**Selection from titanium-doped crystals by maximum gap near the Fermi level**

This search looked among 10 titanium-doped crystals for one with a maximum gap near the Fermi level of 0.52 eV, within 0.10 eV, calculating one candidate after another with PBEsol in GPAW.

Earlier calculations had already given the distance to the site's neighbours of every candidate. These values are listed below.

<table>
<tr><th>candidate</th><th>crystal structure</th><th>defect</th><th>mean distance to neighbours (Å)</th></tr>
<tr><td>InCl3</td><td>–</td><td>Ti-doped, sheet, cell of 32 atoms</td><td>2.4039</td></tr>
<tr><td>HfSe2</td><td>–</td><td>Ti-doped, sheet, cell of 36 atoms</td><td>2.5723</td></tr>
<tr><td>Al3As2P</td><td>Imm2</td><td>Ti-doped, cell of 30 atoms</td><td>2.4636</td></tr>
<tr><td>VAlSe4</td><td>I-4</td><td>Ti-doped, cell of 30 atoms</td><td>2.3847</td></tr>
<tr><td>ScAlIn2O6</td><td>R3</td><td>Ti-doped, cell of 40 atoms</td><td>2.0224</td></tr>
<tr><td>ScAl2InO6</td><td>R3</td><td>Ti-doped, cell of 40 atoms</td><td>2.0586</td></tr>
<tr><td>GaInAs2</td><td>P-4m2</td><td>Ti-doped, cell of 32 atoms</td><td>2.5003</td></tr>
<tr><td>GeBi2Te4</td><td>–</td><td>Ti-doped, sheet, cell of 28 atoms</td><td>2.8211</td></tr>
<tr><td>SrHfO3</td><td>cubic perovskite</td><td>Ti-doped, cell of 40 atoms</td><td>1.9835</td></tr>
<tr><td>Al2CO</td><td>P-6m2</td><td>Ti-doped, cell of 32 atoms</td><td>2.0591</td></tr>
</table>

The candidates were ordered using earlier results for titanium-doped crystals: in those, a larger distance to the site's neighbours mostly meant a smaller maximum gap near the Fermi level. For Ti-doped ScAl2InO6, the first candidate, the maximum gap near the Fermi level came out as 3.60 eV. This was too high, so a crystal with a larger distance to the site's neighbours came next: Ti-doped HfSe2, whose distance to the site's neighbours was 2.5723 Å. It gave 0.26 eV. By a straight line through the last two points, the target lay at a distance to the site's neighbours of about 2.5323 Å. Among the remaining candidates Ti-doped GaInAs2 was nearest (2.5003 Å) and gave 0.28 eV. Too low, so the search moved to a smaller distance to the site's neighbours, choosing Ti-doped Al3As2P at 2.4636 Å. It gave 1.07 eV. No untried candidate was found with a distance to the site's neighbours between 2.4636 Å and 2.5003 Å, the range in which the results and the search rule placed the wanted crystal. The nearest value recorded was 0.28 eV, for Ti-doped GaInAs2. The search was closed at that point.